Problem: at which pressure does the volume per atom of SiO2 (P3_121) reach 12.34 Å³, within 0.10 Å³? I answer this with MACE-MPA-0 calculations in MACE. I can only carry out calculations at 0, 3, 6 and 9 GPa and at no other setting.

Starting at 0 GPa, I get 13.37 Å³. With the value too high, I use the fact that pressure lowers the volume per atom and pick 6 GPa next. This gives 11.75 Å³.

A linear estimate from the last two runs puts the target at about 3.8 GPa. I use the nearest setting, 3 GPa, and obtain 12.40 Å³. This is within the tolerance, so the search ends here after three runs.